We look for the share of Sn replaced by Ge at which MgSn3O4 (single layer) has a mean nearest-neighbour distance of 1.9960 Å (to within 0.0040 Å), using r2SCAN in VASP. Runs can be performed at 0, 33.3, 66.7 and 100 %, but not at any intermediate setting.

The first calculation, at 33.3 %, yields 2.0538 Å.

This is too high, and one run does not show which way to go, so we try 0 %, which gives 2.0690 Å.

We reverse direction and run at 66.7 %, obtaining 2.0227 Å.

We moved in the right direction but fell short, and try 100 % next. It gives 1.9947 Å.

The result falls within the tolerance, and no further runs are needed.

To hit 1.9960 Å exactly, interpolation suggests a setting of about 98.5 %.